Using GPAW with r2SCAN, a series of runs for CdCl2 (R-3m) was made to locate the number of layers that gives a band gap of 4.278 eV to within 0.020 eV. Prior to computing the properties, each structure was relaxed with PBE+D3(BJ). Only the settings 1, 2, 3 and 4 layers were accessible in the calculations.

At 1 layer, the initial value is 4.591 eV. The first run was made at one end of the available range, and its result was too high. Only settings on one side of it therefore remain, and the next run uses 2 layers, which gives 4.375 eV. Still short of the target, the search continues further on at 3 layers, where the result is 4.271 eV. That is close enough to 4.278 eV, and the search concludes after three runs.